### Screening of crystals of two elements for a target melting point

Question: which of 12 crystals of two elements has a melting point of 889 K, within 40 K? The melting point is calculated with r2SCAN in VASP 6.6.1, one candidate at a time. Melting points come from a machine-learned potential, with a correction to r2SCAN.

Table: Debye temperature of the candidates, from earlier calculations.

\begin{tabular}{lr}
\hline
candidate & elastic Debye temperature (K) \\
\hline
KF (rock salt) & 334 \\
CaPd2 (cubic Laves) & 291 \\
MoB2 (P6\_3/mmc) & 906 \\
ScRu (CsCl type) & 364 \\
CdS (wurtzite) & 217 \\
PbSe (rock salt) & 205 \\
LaAl2 (cubic Laves) & 377 \\
AlRu (CsCl type) & 539 \\
GaIr (CsCl type) & 272 \\
MgRh (CsCl type) & 410 \\
HgSe (wurtzite) & 141 \\
YSe (rock salt) & 285 \\
\hline
\end{tabular}

In earlier results for crystals of two elements, Debye temperature and melting point mostly rise together, with a higher Debye temperature corresponding to a higher melting point. Candidates are chosen accordingly.

AlRu is taken first. Result: 2609 K.

Above target, so the next choice is HgSe, with a lower Debye temperature of 141 K. It yields 882 K.

This meets the target within the tolerance, and the search among the crystals ends here.